# Candidates among crystals of space group P3m1 for a specified density

I search 10 crystals of space group P3m1 for a density of 5.505 g/cm³ ± 0.200 g/cm³, calculating one candidate after another with PBE in VASP. The table shows the mean atomic mass, which is known for all candidates.

```
candidate  mean atomic mass (u)
Ga2SbP                     73.0
HfWSi3                     89.3
InH2F3                     29.0
ZnBe2Te5                   90.2
Pb2H                      138.5
Li2AlO                     14.2
Zn2BeSe3                   62.8
Al5GaN6                    24.1
Al2InSb3                   89.0
Al3GaSb4                   79.7
```

I rely on a trend from earlier results for crystals of space group P3m1: those whose mean atomic mass is higher mostly have a density that is higher. The search begins with Al5GaN6, with a density of 3.695 g/cm³. Too low. I pick Zn2BeSe3, with a higher mean atomic mass of 62.8 u, and get 4.833 g/cm³. From a straight line through the two latest results, the target lies near a mean atomic mass of 85.7 u. Al2InSb3, with 89.0 u, is closest and gives 4.587 g/cm³. The result of Al2InSb3 moved away from the target, against the rule of thumb, so the mean atomic mass is not all that counts. Since the value falls short, I move to a higher mean atomic mass and choose ZnBe2Te5 (90.2 u). The result is 5.519 g/cm³. This is the crystal I was looking for, so the search ends here.